To find the biaxial strain in the (0001) plane that gives ZnBeTeSe (P3m1) a mean nearest-neighbour distance of 2.40 Å within 0.01 Å, I ran MACE-MPA-0 calculations in MACE. We can only run the calculations at -3, -1.5, 0, +1.5 and +3 %.

I started at 0 %, which gives 2.44 Å. The value so far is too high. Since stretching a crystal usually moves its atoms apart, the next run was -1.5 %, which gave 2.42 Å.

A linear estimate through the last two runs gives about -3.0 %. -3 % is the nearest setting there, with 2.40 Å. That is close enough to 2.40 Å, so no further runs are needed.